Aim: find which of 11 crystals that contain palladium reaches a net spin moment per atom of 0.7 μB, give or take 0.1 μB. Method PBEsol, program Quantum ESPRESSO, one crystal at a time. I collect the density of states near the Fermi level of each candidate from earlier calculations in the table below.

```
candidate    structure  DOS within 0.2 eV of the Fermi level (states/eV per atom)
Co3Ni2Pd          P3m1                                                        1.1
Mn2Co3Pd          P3m1                                                        1.2
MnNiPd2           Pmm2                                                        1.2
FePd3             C2/m                                                        0.9
CoPd2Pt           P2/m                                                        1.3
Co2Pd             Immm                                                        1.1
MnFe3Pd2Pt2       Pmmm                                                        1.1
Mn2AgPdAs2       P-4m2                                                        0.6
Fe2Pd             C2/c                                                        0.9
Co2Ni2Pd          R-3m                                                        1.2
Fe2CoNi3Pd2       C2/m                                                        0.7
```

For crystals that contain palladium, earlier results suggest that the net spin moment per atom is mostly smaller where the density of states near the Fermi level is higher. I pick candidates on that basis. First candidate: Fe2CoNi3Pd2. Its net spin moment per atom comes out as 1.3 μB. Too high. I switch to a higher density of states near the Fermi level, choosing Co3Ni2Pd at 1.1 states/eV per atom: 1.1 μB. Since the value is too high, I pick CoPd2Pt, whose density of states near the Fermi level is higher at 1.3 states/eV per atom. Result: 0.7 μB. This is the crystal I was looking for, and the search ends after three runs.